For GaNi6Bi (Pmm2), we seek the biaxial strain in the (010) plane giving a volume per atom of 13.40 Å³, with a tolerance of 0.03 Å³, from PBE calculations carried out in GPAW 26.7.0. Calculations are available only at 0, +1.5, +3 and +4.5 %.

At +3 %, the first calculation yields 13.16 Å³.

It is known that stretching a crystal usually gives it more volume. As the result was too low, the search moved to +4.5 % and obtained 13.41 Å³.

This value falls within the tolerance, and no further runs are needed.

Between the runs, interpolation gives about +4.44 % for a value of exactly 13.40 Å³.